Using SevenNet-l3i5+D3(BJ) in SevenNet 0.13.0, we seek the share of Ge replaced by Si for which the lattice parameter a of Ge3Sn3N8 (Imm2) comes to 6.107 Å, allowing a tolerance of 0.009 Å. Runs were possible at 0, 33.3, 66.7 and 100 % and at no other settings, which limits the question to these points.

We begin at 100 %, which yields 5.940 Å. With the first run at a limit of the range and its value too low, the search could move in one direction only. It turned next to 33.3 %, and the result was 6.043 Å. Since the last change was in the right direction but too small, we go further to 0 % and obtain 6.111 Å. That is close enough to the target of 6.107 Å, and the search is complete after three runs. Between the calculated points, a value of exactly 6.107 Å would correspond to about 2.0 %.